At which thickness of a film with (111) faces does the band gap of Mg2Si (antifluorite) come to 1.12 eV, within 0.02 eV? This is determined with r2SCAN+rVV10 in VASP. Computations were restricted to 3.7, 7.3, 11 and 14.6 Å.

A first run at 14.6 Å gives 0.68 eV.

The value from the first run, made at an extreme setting, is below the target. The search therefore moves to the settings on one side, starting with 7.3 Å, which gives 0.98 eV.

Continuing in the same direction to 3.7 Å gives 1.13 eV, as the last step was not large enough.

The result matches the target of 1.12 eV within tolerance, and no further runs are needed.